**Tuning CoNi3 (Cu3Au type) to a wanted maximum atomic spin moment by varying the share of Ni replaced by Pt**

To find the share of Ni replaced by Pt that brings the maximum atomic spin moment of CoNi3 (Cu3Au type) to 1.72 μB (within 0.02 μB), I ran a series of OFR2 calculations with VASP 6.6.1. The crystal structures were relaxed beforehand with r2SCAN, not with the method used for these values. The settings available are 0, 16.7, 66.7, 83.3 and 100 %. No other values can be run.

I started at 16.7 %, which gives 1.77 μB. Too high, but a single run doesn't show the trend. A second run at 83.3 % gives 2.04 μB. Fitting a straight line to the last two runs suggests 4 %. The closest setting on offer is 0 %, and the result is 1.72 μB. 0 % is the answer, with 1.72 μB, reached in three runs.